Search over share of Se replaced by S for a target lattice parameter a of InAgSe2 (I-42d)

We look for the share of Se replaced by S that brings the lattice parameter a of InAgSe2 (I-42d) to 6.009 Å, to within 0.010 Å, with SevenNet-0 calculations run in SevenNet 0.13.0. Only 0, 25, 50, 75 and 100 % are available as settings for the runs.

The first run, at 0 %, gives 6.219 Å.

The first run used an end setting of the range and its result was too high, so only settings on one side remain. The next is 25 %, which gives 6.149 Å.

From a straight line through the last two points, the target lies at about 75 %. At 75 %, the nearest available setting, the run gives 6.010 Å.

That meets the target 6.009 Å within the tolerance. Search complete after three runs.